At which strain along [11-20] under uniaxial stress does the density of Li2CuN (P3m1) come to 3.329 g/cm³? We accept results within 0.004 g/cm³. The calculations use PBE in SIESTA 5.4.2. The runs are limited to 0, +1.5, +3 and +4.5 %.

At 0 %, the first run gives 3.355 g/cm³. It is known that stretching a crystal usually lowers its density. The current value is too high, so the next setting was +3 %. This run gave 3.296 g/cm³.

We draw a straight line through the last two results. It meets the target at about +1.3 %. So we run at +1.5 %, the closest available setting, and get 3.327 g/cm³. This meets the target. The setting is +1.5 %, and the value is 3.327 g/cm³. The search took three runs.